Goal: find the biaxial strain in the (001) plane at which SnSiO4 (Pmn2_1) has a band gap of 3.611 eV, give or take 0.010 eV. Method: HSE06@PBE in GPAW. All structures come from an earlier relaxation with PBE. The runs are limited to the following settings: -1, -0.5, 0, +0.5 and +1 %.

Starting point -1 %, result 3.674 eV. First run: an extreme setting, and the value is too high. There is nothing further out in that direction, so the search moves the other way. -0.5 % gives 3.607 eV. This one is inside the tolerance, and the search ends with two runs.